The minimum direct gap of Cs2NaAuCl6 (I4/mmm) as a function of pressure

We seek the pressure that brings the minimum direct gap of Cs2NaAuCl6 (I4/mmm) to 0.798 eV. The tolerance is 0.030 eV. Calculations use PBE in GPAW 26.7.0. Calculations are available only at 0, 1.5, 3 and 6 GPa.

The first run, at 0 GPa, gives 1.130 eV.

The search began at an end of the available settings. That result exceeds the target. The next candidate is 3 GPa, on the only side left. It yields 0.782 eV. The target is reached within the tolerance. In total, two runs were made.